Using VASP 6.6.1 and PBEsol, we sought the share of K replaced by Rb at which the maximum zone-centre vibration frequency of KI (rock salt) comes to 75.88 cm⁻¹, with a tolerance of 2.00 cm⁻¹. The calculations are limited to 0, 25, 75 and 100 %.

First result: 107.56 cm⁻¹, at 0 %. With the first run at an extreme setting and its value too high, the search can only continue to one side. 75 % gives 82.82 cm⁻¹. A straight line through the last two runs reaches the target near 96 %. The nearest available setting, 100 %, gives 77.12 cm⁻¹. After three runs, 100 % gives 77.12 cm⁻¹, which meets the target.